Which pressure gives ZnPb2F6 (I4/mmm) a volume per atom of 13.0 Å³, within 0.1 Å³? Runs with rVV10 in the unnamed plane-wave code settle it. Runs are possible only at the following settings: 0, 2.5, 5 and 7.5 GPa.

Starting at 5 GPa gives 13.4 Å³.

7.5 GPa comes next, because pressure lowers the volume per atom and the value so far is too high. It gives 13.1 Å³. Close enough to the target. Search finished after two runs.